# Finding a crystal with a target density among crystals of space group Imm2 that contain carbon

Which of 11 crystals of space group Imm2 that contain carbon has a density of 13.505 g/cm³, within 0.400 g/cm³? The density is computed one candidate at a time with PET-MAD-S 1.6 in UPET. Known mean atomic mass of each candidate:

| candidate | mean atomic mass (u) |
|---|---|
| Li3SiC2 | 12.2 |
| Si3C2 | 21.7 |
| Ta3CN2 | 97.1 |
| SiC3 | 16.0 |
| Hf2Mo3SiCN3 | 72.7 |
| ZrSi4C5 | 26.4 |
| Si3GeC2 | 30.2 |
| Ta3NbWC5 | 88.0 |
| Hf2Nb3SiCN3 | 71.8 |
| Li3SnC2 | 27.3 |
| Li3GeC2 | 19.6 |

The choice uses a trend from earlier results for crystals of space group Imm2 that contain carbon: where the mean atomic mass is higher, the density is mostly higher too.

The first candidate is Li3SnC2, with a density of 2.662 g/cm³. Fell short. Next, Ta3CN2, whose mean atomic mass is higher at 97.1 u, gives 13.812 g/cm³. That is the one, so no further candidates need to be checked.